Finding the biaxial strain in the (001) plane that gives Sr2ZrSnO6 (P4/m) a desired band gap

This section seeks the biaxial strain in the (001) plane at which Sr2ZrSnO6 (P4/m) attains a band gap of 3.44 eV, to within 0.02 eV, using PBE as implemented in CP2K. The calculations start from crystal structures that had already been relaxed with PBEsol. Calculations are available only at -1, 0, +1 and +2 %, so the answer can be given only in terms of these settings.

The first run, at 0 %, gives 3.32 eV. The result falls short of the target, and because one run gives no indication of direction, a second run at -1 % is needed. It returns 3.43 eV. This lies within the tolerance of the target, and the search therefore ends here.